Calculations with MACE-MPA-0 in MACE were used to find the biaxial strain in the (11-20) plane giving EuZnCdP2 (P3m1) an in-plane stress of -1.589 GPa, within 0.300 GPa. Runs were possible only at the following settings: -3, -1.5, +1.5 and +3 %.

At -3 %, the first run gave -3.583 GPa. So far the value had been too low. It is known that more stretching needs more tensile stress. On that basis -1.5 % was chosen next, and it gave -1.729 GPa. The result fell within the tolerance, and no further runs were needed.